Out of 15 films with (010) faces that contain sulfur, which one has an electron affinity of 3.194 eV, to within 0.060 eV? I calculated the candidates one by one with HSE06 in VASP. Before these calculations, the structures had been relaxed with a different method, PBE. Here is the band gap for each candidate, taken from earlier calculations:

| candidate | crystal structure | film | band gap (eV) |
|---|---|---|---|
| Ge5Te3SeS(010) | Cm | 6.2 Å | 1.1 |
| Ge2TeS(010) | Cm | 16.1 Å | 1.3 |
| HfPbS3(010) | Pnma | 5.7 Å | 2.6 |
| SnS(010) | Pnma | 8.0 Å | 1.6 |
| MgMnS2(010) | Cm | 5.5 Å | 2.2 |
| Si4SO7(010) | – | 9 Å, S at the surface | 2.2 |
| Pb5TeS4(010) | C2/m | 8.6 Å | 1.9 |
| Ge5Te4S(010) | Cm | 8.3 Å | 1.3 |
| Mg2TeS(010) | Cm | 4.3 Å | 3.8 |
| SnPbTeS(010) | Cm | 4.4 Å | 1.8 |
| Na2S(010) | Pnma | 10.8 Å | 2.7 |
| Cd3TeSeS(010) | Cm | 8.8 Å | 2.3 |
| Pb6SeS5(010) | C2/m | 19.2 Å | 0.8 |
| Ge3TeSeS(010) | Cm | 4.0 Å | 1.6 |
| AgBiS(010) | Pnma | 6.6 Å | 1.1 |

Earlier results show that, for films with (010) faces that contain sulfur, those with a larger band gap mostly have a smaller electron affinity. The choice of candidates follows this.

The first candidate is SnPbTeS(010), with an electron affinity of 3.288 eV.

The value is above the target. A crystal with a larger band gap is needed, so I took Pb5TeS4(010) (band gap of 1.9 eV), and it gives 3.259 eV.

Since the result is too high, I moved to a crystal with a larger band gap, namely MgMnS2(010) (2.2 eV), which gives 3.206 eV.

That is within tolerance, so this crystal is the answer to the search.